Setting the volume per atom of MgTiO3 (I4/mcm) by varying the pressure

We determine the pressure at which MgTiO3 (I4/mcm) has a volume per atom of 10.351 Å³. The tolerance is 0.020 Å³. Calculations use PBE as implemented in SIESTA 5.4.2. Calculations are available only at 0, 2, 4 and 6 GPa.

The first run, at 0 GPa, gives 10.696 Å³. The current result is too high. It is known that pressure lowers the volume per atom. This points to 4 GPa, which yields 10.468 Å³. The last two runs define a straight line. This line meets the target at about 6.1 GPa. We use 6 GPa, the nearest available setting, and obtain 10.364 Å³. With this result inside the tolerance, the search stops.